The volume per atom of GeSn2C (R3m) as a function of the biaxial strain in the (0001) plane

This search aims to find the biaxial strain in the (0001) plane at which GeSn2C (R3m) attains a volume per atom of 21.408 Å³, to within 0.050 Å³, using LDA calculations in VASP 6.6.1. Only the settings 0, +0.75, +1.5 and +2.25 % were available for the calculations, and any answer must be drawn from them.

Starting at 0 %, the calculation returns 21.304 Å³.

The value so far was too low. Because stretching a crystal usually gives it more volume, the next run used +0.75 %, which gave 21.532 Å³. The search ended without a match. The target of 21.408 Å³ lies between the results for 0 % and +0.75 %, which are adjacent among the available settings, yet both miss it by more than the tolerance. The nearest result is 21.304 Å³, for 0 %, and linear interpolation places the target at about +0.34 %.